### Search for a target minimum direct gap among crystals of space group I4/mcm

Which of 9 crystals of space group I4/mcm has a minimum direct gap of 2.252 eV, within 0.070 eV? The minimum direct gap is calculated for one candidate at a time with LDA in FLEUR. The crystal structures were relaxed beforehand with r2SCAN. For each candidate the mean atomic mass is known beforehand:

| candidate | mean atomic mass (u) |
|---|---|
| SrSnO3 | 50.87 |
| InTlTe2 | 143.60 |
| CaTiO3 | 27.19 |
| YTlSe2 | 112.81 |
| LaAlO3 | 42.78 |
| GaTlSe2 | 108.01 |
| InTlSe2 | 119.29 |
| GaTlTe2 | 132.33 |
| GaTlS2 | 84.56 |

Candidates are selected according to a trend among crystals of space group I4/mcm: earlier results show that a higher mean atomic mass mostly goes with a smaller minimum direct gap.

The first calculation, of InTlTe2, yields 0.623 eV. To raise the result, GaTlS2, with a lower mean atomic mass of 84.56 u, is calculated next: 0.552 eV. With GaTlS2 the result moved away from the target, so mean atomic mass is an imperfect guide. To raise the result, CaTiO3, with a lower mean atomic mass of 27.19 u, is calculated next: 2.258 eV. This crystal is therefore the one sought, and the search ends.